## Finding the strain along [100] under uniaxial stress that gives Mn2FeSnC (P4/mmm) a chosen maximum atomic spin moment

We look for the strain along [100] under uniaxial stress at which the maximum atomic spin moment of Mn2FeSnC (P4/mmm) reaches 1.8 μB, within 0.1 μB, using PBE in VASP. The available settings are -1.5, 0, +1.5 and +3 %, and runs are limited to these.

We start at 0 % and obtain 1.4 μB. Since the result falls short and a single run cannot show the direction, we probe +3 %. The result is 1.8 μB. Since this falls within the tolerance, no further run is needed.